At what strain along [0001] under uniaxial stress does BN (wurtzite) reach a maximum zone-centre phonon frequency without LO shift of 1095.1 cm⁻¹, within 1.0 cm⁻¹? I worked it out with PBEsol calculations in the unnamed plane-wave code. I can only run the calculations at 0, +1, +2 and +3 %, so the answer has to come from one of those settings.

At 0 % the first calculation gives 1116.7 cm⁻¹. With the first run placed at one end of the range of settings and its result too high, all remaining candidates lie on a single side. Among them, +1 % comes next, and it gives 1109.5 cm⁻¹. Linearly, the last two runs point to about +3.0 %. I used +3 %, the nearest available setting, which comes out at 1095.3 cm⁻¹. This is close enough to 1095.1 cm⁻¹, so no further runs were needed.